FePd3 (Cu3Au type): the biaxial strain in the (110) plane that gives a mean nearest-neighbour distance of 2.658 Å within 0.003 Å is sought. Each run uses MEAM in LAMMPS 22 Jul 2025. We can compute at 0, +0.8, +1.6 and +2.4 %, and at no setting in between.

The first calculation, at 0 %, returns 2.720 Å. Run one sat at the edge of the available settings and came out too high. With one side left to search, +1.6 % is next. Result: 2.677 Å. Drawing a line through the last two results gives about +2.31 %. At +2.4 % the result is 2.658 Å. That meets the target of 2.658 Å within tolerance. Search closed after three runs.